**Tuning the lattice parameter a of NbN (WC type) by pressure**

To pin down the pressure at which NbN (WC type) had a lattice parameter a of 2.9258 Å, within 0.0020 Å, a series of PET-OMAD-S runs was made in UPET. Only a fixed set of settings was available for the simulations: 0, 2.5, 5 and 10 GPa.

The search began at 0 GPa, which gave 2.9354 Å. The value so far was too high. Since pressure usually shortens the lattice parameters, the next run used 2.5 GPa, which gave 2.9263 Å. With that, the target of 2.9258 Å was met, and the search stopped.